Among 10 films that contain silicon, I searched for an electron affinity of 3.39 eV within 0.09 eV, running PBE in VASP for one candidate at a time. All calculations use structures relaxed previously with r2SCAN.

Known band gaps from earlier calculations, per candidate:

| candidate | crystal structure | film | band gap (eV) |
|---|---|---|---|
| SiGe(10-10) | P6_3mc | 6.8 Å, H-capped | 0.98 |
| Si2Ge2Cl(0001) | – | 13 Å, H-capped, Cl at the surface | 0.52 |
| Si2Ge2H(0001) | – | 13 Å, H-capped, H at the surface | 0.71 |
| SiGe5(100) | I-4m2 | 6.0 Å, H-capped | 1.40 |
| Si5Ge(100) | Imm2 | 5.8 Å, H-capped | 1.46 |
| Si5Sn(010) | Imm2 | 17.8 Å, H-capped | 0.53 |
| LaTaSiGeO8(100) | I-4m2 | 3.5 Å | 1.96 |
| Si2Ge2F(0001) | – | 13 Å, H-capped, F at the surface | 0.54 |
| ZrSiO4(110) | I4_1/amd | 7.0 Å | 4.15 |
| Y2Si2O7(010) | P2_1/c | 5.4 Å | 3.72 |

The choice is guided by earlier results for films that contain silicon, where a larger band gap mostly came with a smaller electron affinity.

First candidate: SiGe(10-10), with an electron affinity of 3.54 eV. Too high. Moving to a larger band gap, I ran Si5Ge(100) (band gap 1.46 eV) and got 3.34 eV. That is close enough to 3.39 eV to be within the tolerance, so this crystal is the one sought.